Tuning the strain along [010] under uniaxial stress to reach a chosen volume per atom in TiSi2GeN4O2 (P1)

The goal is a volume per atom of 13.85 Å³ for TiSi2GeN4O2 (P1), within 0.01 Å³. We look for the strain along [010] under uniaxial stress that gives it. The runs use PBE in VASP 6.6.1. The catch is that runs exist for -1, 0, +1 and +2 % and for nothing in between.

At 0 %, the first run gives 13.80 Å³. Right now we are too low. From physics, stretching a crystal usually gives it more volume. So the next run should use +2 %. That run gives 13.91 Å³. The last two runs define a straight line. That line reaches the target around +0.9 %. So we go to +1 %, which gives 13.85 Å³. This is close enough to 13.85 Å³. We are done, after three runs.